Tuning the band gap of HfTiPb2O6 (P4/mmm) by pressure

Task: find the pressure at which the band gap of HfTiPb2O6 (P4/mmm) reaches 1.60 eV, within 0.01 eV. Calculations with PBEsol in Quantum ESPRESSO answer this. Runs are possible only at 0, 5, 10, 15 and 20 GPa.

Starting at 0 GPa yields 1.64 eV.

Already at an end of the range, the first run gave a value that is too high. That leaves settings on one side only. Next is 5 GPa, which gives 1.62 eV.

A straight line through the last two runs reaches the target near 10.0 GPa. The nearest available setting is 10 GPa, which gives 1.60 eV.

Close enough to 1.60 eV. The search stops after three runs.